### Screening crystals that contain indium by band gap

We searched 15 crystals that contain indium for a band gap of 4.33 eV (tolerance 0.10 eV), calculating one candidate after another with SCAN in VASP 6.6.1. Before the calculations, the structures were relaxed using PBEsol.

Each candidate's mean atomic mass, already known, is given below.

| candidate | structure | mean atomic mass (u) |
|---|---|---|
| GaIn3N4 | P6_3mc | 59 |
| Al2GaInSbAs5 | Cm | 73 |
| Al3InO6 | R3 | 29 |
| In2SbP | P3m1 | 96 |
| InAgTeS | R3m | 96 |
| LaIn3 | Cu3Au type | 121 |
| YSc3AlInN6 | Pmm2 | 37 |
| GaIn3Bi3As | Pmm2 | 140 |
| Al3InN4 | Pm-3m | 31 |
| GaIn3N4 | Pm | 59 |
| AlIn3As4 | R3m | 84 |
| YSc3In2N6 | Pmm2 | 45 |
| BaInAs | P6_3/mmc | 109 |
| Al2GaInN4 | P-42m | 37 |
| Ga5InP6 | P3m1 | 54 |

Going by earlier results for crystals that contain indium, candidates with a higher mean atomic mass should mostly have a smaller band gap, so the choice is made on that basis.

1. For Ga5InP6, the first candidate, the band gap is 1.21 eV.
2. The result is below the target, so we moved to Al3InO6, whose mean atomic mass is lower at 29 u. It gives 4.36 eV.

This crystal matches the target of 4.33 eV, and the search stops.